Worked example: choosing among crystals of space group R3m by shear modulus

Which of 11 crystals of space group R3m has a shear modulus of 22.47 GPa, to within 5.00 GPa? We calculate the shear modulus for one candidate at a time, using PET-OMAD-S in UPET. The volume per atom of every candidate is already known from earlier calculations, and the values are collected in the following table.

| candidate | volume per atom (Å³) |
|---|---|
| InBSbAs | 22.78 |
| B5P3N2 | 9.29 |
| Zr2HfNb2N5 | 11.17 |
| Ga3InSb3P | 27.61 |
| Ge2SnN4 | 11.06 |
| ZnCuSe2 | 20.96 |
| TiTaVC2 | 11.36 |
| Ti2Ta2NbSi5 | 16.31 |
| NbSiC2 | 12.16 |
| Ga3Sb2P5 | 21.42 |
| ZrSiGe4N8 | 10.35 |

For crystals of space group R3m, earlier results indicate that volume per atom and shear modulus mostly run against each other. A larger volume per atom tends to mean a smaller value of shear modulus, and we let this steer the search. For Ga3Sb2P5, our first candidate, the result is 35.86 GPa. This is too high, so we turn to a crystal with a larger volume per atom: InBSbAs, whose volume per atom is 22.78 Å³. It gives 36.18 GPa. The result for InBSbAs moved away from the target, against the rule of thumb, so the volume per atom is not all that counts. We continue the search. Since the result is too high, we choose Ga3InSb3P, whose volume per atom of 27.61 Å³ is larger. The calculation gives 25.53 GPa. The result meets the condition, so this is the crystal sought, found after three runs.